The task: find the strain along [11-20] under uniaxial stress at which GaIn4Sb5 (R3m) has a volume per atom of 33.249 Å³, to within 0.020 Å³. We compute with PET-OMAD-S in UPET. The set of possible settings consists of -1, -0.5, 0, +0.5 and +1 % and nothing in between.

The first run, at 0 %, gives 33.398 Å³. We know that stretching a crystal usually gives it more volume. With the current value too high, this points to -1 %, which yields 33.243 Å³. We accept this result, since it falls within the tolerance around the target 33.249 Å³. The search ends after two runs. Interpolating between the runs, exactly 33.249 Å³ would occur at about -0.961 %.